Searching crystals that contain silicon for a target effective hole mass

To find an effective hole mass of 3.62 mₑ within 0.06 mₑ among 12 crystals that contain silicon, the candidates are calculated one by one with GLLB-SC in GPAW 26.7.0. Before these calculations, all structures were relaxed with PBE. The minimum direct gap of the candidates, as obtained in earlier calculations, is summarised in the following table.

| candidate | minimum direct gap (eV) |
|---|---|
| SiGe3O8 (Immm) | 3.873 |
| Si3SnO8 (Cmmm) | 5.655 |
| Si5GeC6 (P3m1) | 4.316 |
| HfSi4C5 (Cm) | 2.569 |
| Si9Sn (I-4) | 1.653 |
| Li2MgSi2O6 (R-3) | 7.060 |
| Si5GeN8 (Pm) | 6.226 |
| Si9C (I-4) | 1.725 |
| Si11Ge (Pmm2) | 1.154 |
| Si4SnC5 (P3m1) | 3.149 |
| Hf3Si3N8 (R-3m) | 3.586 |
| Si3Ge2 (Cm) | 1.232 |

Within crystals that contain silicon, earlier results link a larger minimum direct gap to a larger effective hole mass in most cases. The candidates are chosen accordingly.

The first candidate is Hf3Si3N8, with an effective hole mass of 0.74 mₑ. Too low a value calls for a larger minimum direct gap, so Li2MgSi2O6 (7.060 eV) follows. It gives 3.62 mₑ. This crystal matches the target 3.62 mₑ, so the search stops here after two runs.